### Search over pressure for a chosen minimum direct gap of H9C14I (Pnma)

I want the pressure that brings the minimum direct gap of H9C14I (Pnma) to 2.385 eV, within 0.020 eV, and I find it through rVV10 calculations in VASP. Runs are possible at 0, 1.5, 3 and 6 GPa, and at no settings outside this list.

My first run is at 0 GPa and gives 2.438 eV. Because the first run, at the end of the range, gave a value that was too high, I could only move in one direction. I chose 3 GPa and obtained 2.298 eV.

The straight line through the last two results crosses the target at about 1.1 GPa. At the nearest setting, 1.5 GPa, I get 2.356 eV. Neither 0 GPa nor 1.5 GPa is close enough, although the target of 2.385 eV lies between their results and no setting sits between them. The better of the two is 1.5 GPa at 2.356 eV. Drawing a straight line between the two results, I estimate about 1.0 GPa.